Candidates: 12 crystals that contain selenium. Target density of states near the Fermi level: 0.48 states/eV per atom, within 0.02 states/eV per atom. Method: LDA in FLEUR, one candidate at a time. All crystal structures come from an earlier relaxation with PBEsol. The table below gives the known mean atomic mass of each candidate.

```
candidate  structure  mean atomic mass (u)
InAgSe2         R-3m                 95.16
Hg4Se3S        Pm-3m                133.92
CuSbSe2         P3m1                 85.81
CoSe2           Pnnm                 72.29
TiNbSe4         R-3m                 76.11
VSe2          rutile                 69.63
CdCoSe2          R3m                 82.32
Ni2TeSe        P-6m2                 80.99
InSe        wurtzite                 96.90
Hg2TeSe         R-3m                151.94
VAgSeO          Pmm2                 63.45
TaBiSe4         Cmmm                117.64
```

The choice is guided by earlier results for crystals that contain selenium. There, a higher mean atomic mass usually means a lower density of states near the Fermi level. The search starts with VAgSeO. The result is 0.62 states/eV per atom. The result exceeds the target. So the search moves to a higher mean atomic mass, picking CdCoSe2 (82.32 u). The result is 0.79 states/eV per atom. The rule of thumb fails for CdCoSe2. The result moved away from the target. The mean atomic mass is only a partial guide. Since the value is too high, we pick TaBiSe4, whose mean atomic mass is higher at 117.64 u. The result is 0.23 states/eV per atom. Fitting a straight line to the last two points gives a mean atomic mass of about 101.87 u. InSe, at 96.90 u, is the nearest match left. It yields 0.40 states/eV per atom. The linear estimate calls for a mean atomic mass near 87.14 u. The closest remaining candidate is CuSbSe2, with 85.81 u. The result is 0.49 states/eV per atom. This is the crystal that was looked for. The search took five runs.